The goal is a formation energy of −0.7304 eV/atom, to within 0.1000 eV/atom, among 10 crystals of space group P4/mmm. Candidates are calculated one after another with PBEsol in Quantum ESPRESSO 7.5. The candidates and their mean nearest-neighbour distances, as obtained in earlier calculations:

| candidate | mean nearest-neighbour distance (Å) |
|---|---|
| Li2TaNbO6 | 2.1170 |
| Ca2SbF | 2.6004 |
| ScAl2F9 | 1.8435 |
| Ba2LaTaO6 | 2.2651 |
| Ti2CuAg | 2.6795 |
| Ca2TaAlO6 | 2.0330 |
| Cu5Pt | 2.4917 |
| V2GaAgO6 | 2.0212 |
| In2TeSe | 3.1395 |
| K2AlF5 | 2.0577 |

The mean nearest-neighbour distance serves as a guide here, since earlier results for crystals of space group P4/mmm show that a larger mean nearest-neighbour distance mostly comes with a higher formation energy. The calculation for Ti2CuAg, the first candidate, yields −0.0130 eV/atom. The result is above the target. We move to a smaller mean nearest-neighbour distance and take Cu5Pt (2.4917 Å), which gives −0.0393 eV/atom. Above the target. Next is Ba2LaTaO6, whose mean nearest-neighbour distance is smaller at 2.2651 Å, with a result of −2.9051 eV/atom. Outcome after three runs: no hit. The expected range for the mean nearest-neighbour distance is 2.2651 Å to 2.4917 Å, and no candidate left untried lies in it. The value for Cu5Pt came closest, at −0.0393 eV/atom.